Identifying a candidate with the required density among crystals of space group Pm that contain phosphorus

The aim is to find which of 9 crystals of space group Pm that contain phosphorus has a density of 5.181 g/cm³, to within 0.040 g/cm³. The density is calculated for one candidate at a time with MACE-MPA-0 in MACE.

The table below lists the known mean atomic mass of each candidate.

| candidate | mean atomic mass (u) |
|---|---|
| Si3P2N2 | 24.9 |
| AlGa2InP3N | 48.5 |
| In6As5P | 91.2 |
| Al2Ga2PN3 | 33.3 |
| Mn3Co4WP4 | 59.0 |
| Ga4Sb2AsP | 78.5 |
| AlGaSbP | 62.4 |
| AlSb3As2P2 | 75.5 |
| Ga2In2AsP3 | 67.1 |

For crystals of space group Pm that contain phosphorus, previous results indicate that the density is mostly higher where the mean atomic mass is higher, and the search makes use of this. Ga2In2AsP3 is taken first, and its density is 4.567 g/cm³. With the value below the target, a candidate with a higher mean atomic mass is needed, and AlSb3As2P2 (75.5 u) gives 5.111 g/cm³. Drawing a straight line through the two latest results gives a mean atomic mass of about 76.6 u. Ga4Sb2AsP, with 78.5 u, is the nearest of those remaining and gives 5.071 g/cm³. Ga4Sb2AsP does not follow the expected trend: its result is further from the target. The mean atomic mass alone is therefore not a reliable guide, and the search carries on. With the value below the target, a candidate with a higher mean atomic mass is needed, and In6As5P (91.2 u) gives 5.196 g/cm³. With this the search is complete after four runs: this is the crystal required.